This search looks for the shear strain between [1-100] and [0001] that gives TiMoN2 (P6_3/mmc) a mean nearest-neighbour distance of 2.1442 Å ± 0.0009 Å. The runs are made with r2SCAN in VASP. The available settings are limited to 0, +0.75, +1.5 and +2.25 %.

A first calculation at 0 % yields 2.1555 Å. The first run used an end setting. Its result is too high. So the remaining candidates all lie on one side. The run at +0.75 % comes next. It yields 2.1496 Å. By a straight line through the last two results, the target lies at about +1.44 %. The nearest setting available is +1.5 %. There the result is 2.1437 Å. This lies within the tolerance. The search ends after three runs.

The runs, in the order in which they were made, are as follows.

\begin{tabular}{lr}
\hline
strain (\%) & mean nearest-neighbour distance (Å) \\
\hline
0 & 2.1555 \\
0.75 & 2.1496 \\
1.5 & 2.1437 \\
\hline
\end{tabular}